Among 13 crystals that contain bismuth, we look for one with an effective electron mass of 0.14 mₑ, within 0.01 mₑ, calculating the effective electron mass with r2SCAN in VASP for one candidate at a time. The crystal structures had been relaxed with PBE+D3(BJ) before these calculations.

Earlier calculations give the band gap for every candidate, as summarised in the following table.

| candidate | structure | band gap (eV) |
|---|---|---|
| Bi2Sb2Se3S3 | Cm | 0.653 |
| Bi3SbS6 | R3m | 0.656 |
| BiSb3Te2Se4 | Pm | 0.399 |
| BiSeS | C2/m | 0.911 |
| BiSbS3 | P2_1/m | 0.692 |
| CuBiSCl2 | Cmcm | 0.852 |
| BiSbTe3 | P2/m | 0.342 |
| BiTeF | P6_3mc | 1.220 |
| BiAsF10 | P4/m | 2.712 |
| HgBiO2 | C2/m | 1.355 |
| Bi2Sb2TeSe2S3 | Cm | 0.627 |
| Bi2Sb2Te2SeS3 | Cm | 0.497 |
| Bi2Sb2Te3S3 | Cm | 0.444 |

We are guided by earlier results for crystals that contain bismuth, in which a larger band gap mostly came with a larger effective electron mass.

We begin with BiSb3Te2Se4, whose effective electron mass comes out at 0.12 mₑ. Being below the target, this calls for a candidate with a larger band gap. Bi2Sb2Te3S3, at 0.444 eV, gives 0.15 mₑ. This is close enough to 0.14 mₑ to satisfy the tolerance, and we take this crystal as the result.